Searching crystals with the zinc-blende structure for a target band gap

The question is which of 10 crystals with the zinc-blende structure has a band gap of 1.24 eV, to within 0.10 eV. We answer it with revPBE calculations in SIESTA 5.4.2, one candidate at a time. The following table gives the mean atomic mass of each candidate, available before the search.

| candidate | mean atomic mass (u) |
|---|---|
| GeSn | 96 |
| BP | 21 |
| TaC | 96 |
| GaSb | 96 |
| InP | 73 |
| InAs | 95 |
| AlSb | 74 |
| BeTe | 68 |
| NiAs | 67 |
| BeSe | 44 |

Earlier results for crystals with the zinc-blende structure show that those with a higher mean atomic mass mostly have a smaller band gap, and this trend guides the choice among the candidates.

The search begins with InAs, which yields 0.00 eV.

Since the result is too low, the next candidate has a lower mean atomic mass. For BeTe (68 u), we obtain 2.48 eV.

A linear estimate from the last two points suggests a mean atomic mass near 82 u. The closest remaining candidate is AlSb, at 74 u, giving 1.26 eV.

The result identifies this crystal as the one sought.